At which biaxial strain in the (001) plane does the mean nearest-neighbour distance of C (diamond) reach 1.5377 Å, within 0.0010 Å? Calculations with Tersoff in LAMMPS answer this. Only -2.25, -1.5, -0.75 and 0 % are possible as settings for the runs.

A first run at 0 % gives 1.5440 Å.
So far the result is too high. It is known that stretching a crystal usually moves its atoms apart. This points to -0.75 % as the next setting, which gives 1.5370 Å.
This is within the tolerance, and the search ends after two runs.
By interpolation, the setting for exactly 1.5377 Å is about -0.675 %.